The goal was to find, among 14 crystals of four elements, a crystal with a minimum optical phonon frequency of 42 cm⁻¹, give or take 3 cm⁻¹. Candidates were calculated one by one with PET-MAD-S 1.6 in UPET. Previous calculations supplied the starting point, namely the bulk modulus of each candidate, listed here.

\begin{tabular}{lrr}
\hline
candidate & structure & bulk modulus (GPa) \\
\hline
Ba2SrSO6 & Fm-3m & 124.6 \\
Ta4Nb4As3P5 & Pm & 166.9 \\
CsSr2AsI2 & P-6m2 & 21.2 \\
VWCN & P3m1 & 291.3 \\
ScAl2GaN4 & P2/m & 243.1 \\
Zr3Nb3C2N4 & P4mm & 213.8 \\
SrHfB2C2 & P-3m1 & 195.9 \\
BaGaGeF & P4/nmm & 44.5 \\
TaWMoN3 & Amm2 & 284.4 \\
InCuSeS & P3m1 & 62.2 \\
AlIn4Sb2P3 & R3m & 56.0 \\
NbW2CN2 & P-6m2 & 283.0 \\
TiTaSi2Ge2 & C2 & 143.7 \\
In5SbAs2P2 & Imm2 & 56.2 \\
\hline
\end{tabular}

For crystals of four elements, earlier results suggested that a higher bulk modulus usually meant a higher minimum optical phonon frequency, so the search followed that lead.

The calculation for SrHfB2C2, the first candidate, gave 124 cm⁻¹. With the result too high, the next pick was CsSr2AsI2, whose bulk modulus was lower at 21.2 GPa. It gave 41 cm⁻¹. This crystal met the target, and the search ended there.